Pressure required for a given mean nearest-neighbour distance in HfTi3O8 (C222)

For HfTi3O8 (C222), the pressure is varied until the mean nearest-neighbour distance comes to 1.9310 Å within 0.0020 Å. Method: PBEsol, program: Quantum ESPRESSO 7.5. No settings other than 0, 4, 8, 12 and 16 GPa can be run.

A first run at 0 GPa gives 1.9369 Å.

Because pressure usually brings the atoms closer together, and the value obtained so far is too high, the search was moved to 4 GPa. This run gave 1.9261 Å.

Neither 0 GPa nor 4 GPa gives a result within the tolerance, although the target of 1.9310 Å lies between their results and no setting exists between the two. Closest result: 1.9261 Å, for 4 GPa. The target would be reached at about 2.2 GPa on a straight line between the two results.